# The biaxial strain in the (100) plane at which Ru2Si (Pnma) reaches a given mean nearest-neighbour distance

The task is to find the biaxial strain in the (100) plane at which Ru2Si (Pnma) has a mean nearest-neighbour distance of 2.4597 Å, within 0.0020 Å. The runs use r2SCAN in the unnamed plane-wave code. Runs can be made only at -1, 0, +1 and +2 %. Settings in between cannot be run.

Start at -1 %. Result: 2.4277 Å. Because stretching a crystal usually moves its atoms apart and the current value is too low, the next setting to try is 0 %. This yields 2.4435 Å. The last two runs define a straight line. It hits the target near +1.0 %. The run at +1 %, the nearest setting, gives 2.4601 Å. The tolerance is met. The search stops here.